We want the pressure at which CuAg2Sn (Pmn2_1) has a lattice parameter a of 4.5698 Å, within 0.0070 Å. The calculations for this are done with PBEsol in VASP. The available settings are 0, 4, 8 and 12 GPa, and runs can only be done at these values.

At 0 GPa, the first calculation gives 4.6229 Å. The value so far is too high. Since pressure usually shortens the lattice parameters, the next run uses 8 GPa, and it gives 4.5290 Å.

If we draw a straight line through the last two results, it hits the target at about 4.5 GPa. We run the nearest available setting, 4 GPa, and get 4.5716 Å. This falls within the tolerance, so the search is finished.